Screening crystals of two elements for a specified Debye temperature

Among 9 crystals of two elements, we seek a Debye temperature of 671.1 K, allowing a deviation of 10.0 K. Calculations with vdW-DF-cx in SIESTA proceed one candidate at a time. The table below lists the mean nearest-neighbour distance for every candidate, taken from earlier calculations.

```
candidate     structure  mean nearest-neighbour distance (Å)
PbTe          rock salt                               3.2516
ReMo2              Fmmm                               2.6980
PbS           rock salt                               2.9813
Rh2P       antifluorite                               2.3898
FeRh          CsCl type                               2.5797
MgSe           wurtzite                               2.5981
ZrN           rock salt                               2.2862
Mg2Si      antifluorite                               2.7674
PbSe          rock salt                               3.0870
```

The choice of the next candidate follows a trend seen in earlier results for crystals of two elements: a larger mean nearest-neighbour distance mostly comes with a lower Debye temperature.

1. The first candidate is PbSe, and its Debye temperature comes out as 204.0 K.
2. Since the result falls short of the target, the next candidate has a smaller mean nearest-neighbour distance. We take ZrN (2.2862 Å) and find 671.6 K.

The crystal therefore satisfies the condition, and the search stops here.